Which of these 10 crystals that contain germanium has a mean nearest-neighbour distance of 1.4361 Å, within 0.0300 Å? I calculated the mean nearest-neighbour distance one candidate at a time with PBE+U in VASP 6.6.1.

Here is the known mean atomic mass for every candidate:

| candidate | structure | mean atomic mass (u) |
|---|---|---|
| Ti2Ge3SnO9 | P4/mmm | 38.42 |
| ZrTiGe2O6 | Fm-3m | 38.03 |
| Hf2GeO6 | C222 | 58.40 |
| GeC2O6 | C222 | 21.41 |
| ZnGeN2 | R-3m | 41.51 |
| CdGeP2 | I-42d | 61.75 |
| SiGeO4 | F-43m | 27.45 |
| Zr2GeO6 | C222 | 39.01 |
| MnGeO3 | R-3 | 35.11 |
| ZnGeP2 | I-42d | 49.99 |

For crystals that contain germanium, previous results show the mean nearest-neighbour distance is mostly larger where the mean atomic mass is higher. We use this to pick the next candidate.

First candidate: ZrTiGe2O6. Its mean nearest-neighbour distance comes out at 2.1472 Å. Too high. Going to a lower mean atomic mass, I picked GeC2O6 (21.41 u), which gives 1.4339 Å. This crystal fits the target of 1.4361 Å. The search ends here.